The question here is at which biaxial strain in the (010) plane the density of V3B4 (Immm) reaches 5.36 g/cm³, within 0.02 g/cm³. I answer it with calculations using PET-MAD-S 1.6 in UPET. The calculations can be set up at -2, -1, 0, +1 and +2 %, and at no other settings.

First run: at 0 %, the value is 5.52 g/cm³. So far the result is too high. It is known that stretching a crystal usually lowers its density. That points to +2 % as the next setting, and it gives 5.35 g/cm³.

This meets the target of 5.36 g/cm³ within the tolerance, which ends the search. Interpolated between the runs, 5.36 g/cm³ exactly corresponds to roughly +1.88 %.